The task is to find, among 11 crystals of space group P6_3/mmc that contain silver, one with a mean nearest-neighbour distance of 3.008 Å, to within 0.040 Å. Each candidate needs its own MACE-MPA-0 calculation in MACE. Here is the known mean atomic mass of each candidate.

| candidate | mean atomic mass (u) |
|---|---|
| Mg3Ag | 45.20 |
| Li3Ag | 32.17 |
| InAgO2 | 63.67 |
| CuAg2Sn3 | 105.90 |
| CaAgAs | 74.29 |
| MgAgBO3 | 31.83 |
| ZnAg3 | 97.25 |
| AlAgO2 | 41.71 |
| LiAgSn | 77.84 |
| GaAgO2 | 52.40 |
| Ag3Sn | 110.58 |

The choice follows a trend from earlier results for crystals of space group P6_3/mmc that contain silver. Where the mean atomic mass is higher, the mean nearest-neighbour distance is mostly larger as well.

1. AlAgO2 comes first, with a mean nearest-neighbour distance of 1.994 Å.
2. The result lies below the target. You move to a higher mean atomic mass and pick CuAg2Sn3 (105.90 u), which yields 2.749 Å.
3. Since the value falls short of the target, Ag3Sn comes next, with a higher mean atomic mass of 110.58 u. It gives 2.985 Å.

The value is close enough to 3.008 Å, so this crystal is the answer.